Search for a target minimum optical phonon frequency among crystals of the Cu3Au type

Among 12 crystals of the Cu3Au type, the one with a minimum optical phonon frequency of 122.37 cm⁻¹, within 4.00 cm⁻¹, is sought. Candidates are calculated one after another with PBEsol, using VASP. For each candidate, the volume per atom has been determined in earlier calculations:

| candidate | volume per atom (Å³) |
|---|---|
| Pt3Pb | 16.8 |
| TaIr3 | 14.7 |
| CrPt3 | 14.4 |
| MgHg3 | 21.6 |
| YPb3 | 27.8 |
| TaMo3 | 16.2 |
| TiAg3 | 17.0 |
| ZrPt3 | 16.0 |
| Fe3Pd | 12.3 |
| MnBe3 | 8.4 |
| TiRh3 | 13.7 |
| Al3Rh | 14.2 |

Earlier results for crystals of the Cu3Au type show that a larger volume per atom mostly goes with a lower minimum optical phonon frequency. This tendency guided the choice of candidates. Starting with Fe3Pd, the calculated value is 148.03 cm⁻¹. Since the result is too high, TiRh3 is chosen next for its larger volume per atom of 13.7 Å³. Its calculated value is 171.79 cm⁻¹. TiRh3 does not follow the rule of thumb, as its result lies further from the target. Factors other than the volume per atom thus contribute. The search proceeds. Since the result is too high, ZrPt3 is chosen next for its larger volume per atom of 16.0 Å³. Its calculated value is 117.28 cm⁻¹. This result is too low, so a crystal with a smaller volume per atom is taken next: CrPt3, with 14.4 Å³. It gives 124.40 cm⁻¹. This crystal is therefore the one sought.